Goal: find, among 11 crystals of space group R3m that contain phosphorus, a crystal whose elastic constant C44 is 21 GPa within 1 GPa. Calculations use PET-MAD-S 1.6+D3(BJ) in UPET, one candidate at a time.

Previous calculations give these mean nearest-neighbour distances for the candidates.

| candidate | mean nearest-neighbour distance (Å) |
|---|---|
| Al2AsP | 2.384 |
| Ga5AsP4 | 2.354 |
| LuAgPF | 2.404 |
| In5As2P3 | 2.565 |
| Al7GaP8 | 2.357 |
| ZnAlPS | 2.308 |
| Zn2PI | 2.392 |
| In5Sb3P2 | 2.663 |
| AgBiPCl | 2.729 |
| B7Sb4P3 | 2.067 |
| In2SbP | 2.631 |

Earlier results for crystals of space group R3m that contain phosphorus show that those with a larger mean nearest-neighbour distance mostly have a lower elastic constant C44. This guides the choice among the candidates.

In5As2P3 is calculated first and gives 24 GPa. With the value too high, In2SbP comes next for its larger mean nearest-neighbour distance of 2.631 Å, and it gives 21 GPa. This is the crystal we were looking for, so the search stops here.